The search covers 15 crystals of space group P-6m2 that contain sulfur, looking for one with a density of 2.10 g/cm³, within 0.20 g/cm³. Each candidate is calculated separately with PBEsol in Quantum ESPRESSO. What is known in advance is the mean atomic mass of each candidate, given in the following table.

| candidate | mean atomic mass (u) |
|---|---|
| Li2TlCuS2 | 57.65 |
| HgPb5Se2S4 | 126.90 |
| Sc2FeSO3 | 32.26 |
| Na3LiS4 | 25.52 |
| Y2Nb2SeSN4 | 53.07 |
| Mn2SeS | 55.23 |
| Fe4TeSeS2 | 61.76 |
| ScZn2S3F | 41.56 |
| Co2SO | 41.48 |
| Sc2CuSO3 | 33.36 |
| Y4AsPS3 | 61.97 |
| Ca3SeS2 | 43.89 |
| ZrHfSO | 79.44 |
| TaInS2 | 89.97 |
| Na2Be3S4 | 22.36 |

The search is guided by earlier results for crystals of space group P-6m2 that contain sulfur, in which a higher mean atomic mass usually came with a higher density. The first candidate is Y4AsPS3, with a density of 4.28 g/cm³. The result lies above the target. We move to a crystal with a lower mean atomic mass, Sc2CuSO3 (33.36 u), and get 3.88 g/cm³. Since the result is too high, the search turns to Na2Be3S4, whose mean atomic mass is lower at 22.36 u. Its result is 1.87 g/cm³. The last two results, taken along a straight line, suggest a mean atomic mass of about 23.62 u. Among the remaining candidates, Na3LiS4 with 25.52 u lies closest. Its result is 2.06 g/cm³. That matches the target of 2.10 g/cm³ within the tolerance, so the search ends with this crystal.